This search looks for the biaxial strain in the (111) plane that brings the in-plane stress of MgZnAl4O8 (F-43m) to −8.4 GPa, to within 0.8 GPa, using PBE calculations in VASP. Only the settings -2, -1, +1 and +2 % are supported for runs.

The initial run is made at −1 % and gives −4.3 GPa.

The result is too high, and because more stretching needs more tensile stress, the search moves to −2 %. This run gives −8.9 GPa.

The result matches the target −8.4 GPa within the tolerance, so no further runs are needed.